Using VASP with PBE, the work function is calculated for one of 15 films that contain aluminium after another, until one comes within 0.030 eV of 4.452 eV. For each candidate, the mean nearest-neighbour distance is known from earlier calculations:

| candidate | crystal structure | film | mean nearest-neighbour distance (Å) |
|---|---|---|---|
| Al3Co(110) | P4/mmm | 9.7 Å | 2.51 |
| Al2Pd3(110) | I4/mmm | 6.5 Å | 2.54 |
| AlCu(11-20) | R-3m | 8.3 Å | 2.57 |
| TiTaAlRu(110) | – | 9 Å, Al at the surface | 2.68 |
| Al3Ag2Sn3(100) | – | 10 Å, Sn at the surface | 2.84 |
| AlRuW(11-20) | P3m1 | 5.7 Å | 2.54 |
| Zr3Al(111) | Cu3Au type | 7.6 Å | 3.02 |
| Al4GaN5(100) | C2/m | 8.4 Å | 1.91 |
| Al2Pt(110) | antifluorite | 8.4 Å | 2.52 |
| VAlCoCu(110) | P4mm | 3.9 Å | 2.36 |
| NbAlCo2(110) | P4/mmm | 4.0 Å | 2.48 |
| Al2CuAg(010) | Cm | 7.4 Å | 2.57 |
| Al2CoRh(110) | P4/mmm | 8.3 Å | 2.48 |
| Al2CoRu(110) | Heusler | 4.1 Å | 2.52 |
| Al2Pd(111) | antifluorite | 17.2 Å | 2.54 |

As a guide, earlier results show that films that contain aluminium with a larger mean nearest-neighbour distance mostly have a smaller work function.

1. The search starts with Al3Ag2Sn3(100), which gives 3.997 eV.
2. Too low. Moving to a smaller mean nearest-neighbour distance, the next choice is Al2Pt(110) (2.52 Å), which yields 4.471 eV.

This is the crystal that was being looked for, so the search ends here.